Screen of crystals of space group Pnma by band gap

Among 12 crystals of space group Pnma, one with a band gap within 0.07 eV of 1.18 eV is sought. Calculations with PBE+D3 in CP2K 2026.2 are run for one candidate at a time.

Each candidate's volume per atom comes from earlier calculations and is shown in the following table.

| candidate | volume per atom (Å³) |
|---|---|
| BiSBr | 28.1 |
| SbSeBr | 29.8 |
| HgO | 17.6 |
| Bi2Se3 | 29.0 |
| SrCO3 | 13.4 |
| MgGeO3 | 9.6 |
| InSeBr | 31.5 |
| BiSCl | 26.5 |
| LaSi | 25.3 |
| Sb2S3 | 24.8 |
| InBiO3 | 14.3 |
| In2Se3 | 30.4 |

For crystals of space group Pnma, earlier results suggest that the band gap is mostly smaller where the volume per atom is larger. Candidates are chosen with this in mind.

First in line is InSeBr, with a band gap of 1.10 eV. The result falls short of the target. Moving to a smaller volume per atom, the next candidate is SbSeBr (29.8 Å³), which gives 1.14 eV. This crystal is the one that was looked for, found after two runs.